### Finding a match in effective hole mass among crystals of space group P4/mmm

The goal is to find, among 10 crystals of space group P4/mmm, a crystal whose effective hole mass is 0.731 mₑ to within 0.030 mₑ. The effective hole mass was computed with LAK in VASP, candidate by candidate. Before these calculations, the structures had been relaxed with PBEsol, which is another method. From earlier calculations we already know the band gap of every candidate:

```
candidate   band gap (eV)
Cs3I2Br             4.485
CsSnI2Br            0.345
NaInICl             1.168
CaLi4Se2I2          2.909
CaPb3Se2S2          0.819
YScN2               0.593
Li4PbSe2I2          1.363
La2ScAlO6           3.532
SrLi4Se2I2          2.502
Sr2NbBiO6           0.311
```

What helps here is that, in earlier results for crystals of space group P4/mmm, a larger band gap has mostly come with a larger effective hole mass. So the band gap can guide which one to check. Starting with CsSnI2Br, the calculated effective hole mass is 0.035 mₑ. Too low. Moving to a larger band gap, the next candidate is CaLi4Se2I2 (2.909 eV), which gives 0.712 mₑ. It's within the tolerance, so this is the one. Total: two runs.